Among 13 crystals that contain selenium, we looked for one with a mean nearest-neighbour distance of 2.502 Å, within 0.030 Å. The mean nearest-neighbour distance was calculated with r2SCAN+D3(BJ) in the unnamed code, candidate by candidate. The table below lists the known mean atomic mass of each candidate.

```
candidate,structure,mean atomic mass (u)
GaAsTeSe2,R3m,86
WMo3SeS7,Cm,65
HfSe2,CdI2 type,112
H4SeCN2,Pmc2_1,15
Mg2ZnCdSe4,Pm,68
Zr3HfSe12,Cm,87
Zn4Te2SeS,P3m1,78
InSe,P-6m2,97
AlGa2Tl3TeSe5,Cm,109
Ba3SrH6Se12N2,P-6,62
Sn4Se7S,P3m1,88
MoTeSe,P-6m2,101
Sb4Te4SeS,P2/m,111
```

Earlier results for crystals that contain selenium showed a pattern. Those with a higher mean atomic mass mostly had a larger mean nearest-neighbour distance. This guided the choice.

WMo3SeS7 was calculated first. The mean nearest-neighbour distance was 2.409 Å. Below the target. A crystal with a higher mean atomic mass was needed. We took Mg2ZnCdSe4 (68 u), which gave 2.512 Å. This was the crystal we were looking for. The search stopped.